Which of 13 crystals of four elements has an elastic constant C11 of 90.6 GPa, within 10.0 GPa? The elastic constant C11 is calculated with MACE-MPA-0 in MACE 0.3.16, one candidate at a time.

The table below gives the formation energy of every candidate, taken from earlier calculations.

| candidate | structure | formation energy (eV/atom) |
|---|---|---|
| Ni3Sn2IN | R3m | 0.037 |
| Ta2InCuO6 | R32 | -2.135 |
| Al6As3P2N | P3m1 | -0.520 |
| Ca2MgP2O8 | R-3m | -2.862 |
| GaInBi2O6 | P-6m2 | -1.575 |
| HfTiCrN3 | I4mm | -1.348 |
| ZrTaNb2N4 | R-3m | -1.146 |
| Sr3Ta2SnO9 | P4/mmm | -2.794 |
| Zr2HfNbO8 | I-4 | -3.303 |
| MgSc4CdO8 | F-43m | -3.192 |
| Li2NbOsS6 | R-3 | -0.574 |
| CoWSi2Ge2 | P4/mmm | -0.025 |
| AlCdNiCu | F-43m | 0.036 |

Earlier results for crystals of four elements show that those with a higher formation energy mostly have a lower elastic constant C11. This guides the choice of the next candidate.

1. First comes Ta2InCuO6, with an elastic constant C11 of 165.4 GPa.
2. The value lies above the target, so the next candidate needs a higher formation energy. GaInBi2O6, with -1.575 eV/atom, gives 174.7 GPa.
3. For GaInBi2O6 the value went the wrong way, contrary to the rule of thumb. The formation energy alone does not decide the outcome, and the search continues. Since the value is too high, Li2NbOsS6 is chosen next for its higher formation energy, -0.574 eV/atom. It gives 89.2 GPa.

This crystal meets the target, which ends the search after three runs.